Using PBEsol in the unnamed code, I looked for the pressure at which the width of the top valence band of KBr (rock salt) equals 0.48 eV to within 0.03 eV. Only the following settings could be computed: -2, -1, 0, 0.3, 0.7, 1.5, 3, 5 and 10 GPa.

I started at 0 GPa and got 0.57 eV. Since the value is too high and one run cannot show the direction, I added a run at -1 GPa. It gives 0.49 eV. This is within the tolerance, so the search is over.